Task for TiTaAl6 (Cmmm): tune the biaxial strain in the (010) plane until the density of states near the Fermi level hits 0.297 states/eV per atom, within 0.005 states/eV per atom. All runs use r2SCAN in VASP. The setup allows runs at -3, -1.5, 0, +1.5 and +3 % and at no other settings.

The run at 0 % gives 0.273 states/eV per atom. The result lies below the target. To find out which way to go, we run at +3 % and get 0.327 states/eV per atom. Drawing a straight line through the last two points puts the target near +1.3 %. At +1.5 %, the nearest option, we obtain 0.297 states/eV per atom. That is within the tolerance. The search takes three runs in total.